Which of 12 films with (010) faces has an ionisation energy of 3.862 eV, within 0.090 eV? We calculate the ionisation energy for one candidate at a time, using PBEsol in VASP.

The band gap of each candidate has been calculated before. These results are collected below.

```
candidate        crystal structure   film  band gap (eV)
MgZn2Te2Se(010)               Imm2  4.3 Å            1.8
ScGaN2(010)                 Pmc2_1  5.9 Å            1.6
CsHClF(010)                   Ima2  6.9 Å            5.1
ZnPbS2(010)                     Cm  3.7 Å            2.5
HfSnO4(010)                 P2_1/m  3.5 Å            2.8
MgSnO2(010)                 P2_1/m  7.0 Å            1.7
Li2Ga2Se3S(010)                 Cm  9.8 Å            1.0
BaSrI2F2(010)               P2_1/m  6.8 Å            4.0
In4SbAsP2(010)                  Cm  8.6 Å            1.0
Pb4Te2SeS(010)                C2/m  4.4 Å            1.3
Pb5Te3Se2(010)                C2/m  9.5 Å            0.7
AlIn2P3(010)                    Cc  3.5 Å            2.1
```

We can make use of earlier results for films with (010) faces. In those, the band gap and the ionisation energy mostly rise together, so a larger band gap points to a higher ionisation energy.

1. First in line is CsHClF(010). The calculated ionisation energy is 6.777 eV.
2. The value is above the target. We therefore choose ScGaN2(010), which has a smaller band gap of 1.6 eV, and obtain 3.828 eV.

The result lies within the tolerance, so we have found the crystal we wanted after two runs.